Among 16 crystals that contain selenium, one with a band gap of 1.78 eV, within 0.07 eV, is to be found. Candidates are calculated one at a time with PBEsol in VASP 6.6.1.

The candidates, with their known mean atomic mass:

```
candidate         mean atomic mass (u)
CaSe (P6_3/mmc)                   59.5
Ti2TeSe (P-3m1)                   75.6
PbSe (rock salt)                 143.1
MgSe (rock salt)                  51.6
InSe (P6_3/mmc)                   96.9
SiSe2 (Ibam)                      62.0
ZnSe (I-4m2)                      72.2
SrPd3Se4 (Cmmm)                   90.3
PtSe2 (Ibam)                     117.7
In3HSe (Pm-3m)                    84.9
SnSe2 (R3m)                       92.2
GeSe (rock salt)                  75.8
LaTlSe2 (P4/nmm)                 125.3
As2Se (I4_1/amd)                  76.3
PbSe (P4/nmm)                    143.1
CaSe (rock salt)                  59.5
```

The choice was guided by earlier results for crystals that contain selenium: where the mean atomic mass is higher, the band gap is mostly smaller.

First candidate: As2Se. Result: 0.00 eV.

The value lies below the target. A lower mean atomic mass is therefore sought, and MgSe, at 51.6 u, gives 1.76 eV.

The crystal sought has been found.